A minimum direct gap of 1.38 eV, within 0.10 eV, is wanted from one of 10 crystals of space group I4/mmm. Calculations with r2SCAN in VASP 6.6.1 test the candidates one after another.

The table below shows the mean nearest-neighbour distance of each candidate, as found in earlier calculations.

| candidate | mean nearest-neighbour distance (Å) |
|---|---|
| SiO2 | 1.603 |
| KCuO | 2.117 |
| Ba3Sn2O7 | 2.236 |
| Sr2ZnN2 | 2.116 |
| RbCuO | 2.167 |
| Ca2HfO4 | 2.081 |
| Ba2GaInO4F2 | 2.175 |
| K4Br2O | 2.781 |
| NaCuO | 2.001 |
| GeO2 | 1.719 |

Earlier results for crystals of space group I4/mmm link the two properties: a larger mean nearest-neighbour distance usually means a smaller minimum direct gap. We use this to choose. The first candidate is Ba2GaInO4F2. Its minimum direct gap comes out as 1.84 eV. That is too high. So we take a crystal with a larger mean nearest-neighbour distance: Ba3Sn2O7, at 2.236 Å. It gives 2.89 eV. With Ba3Sn2O7, the value moved away from the target. So the mean nearest-neighbour distance does not settle the result by itself. We keep searching. We need to come down, so we choose K4Br2O, whose mean nearest-neighbour distance is larger, at 2.781 Å. This gives 1.39 eV. This is the crystal we looked for.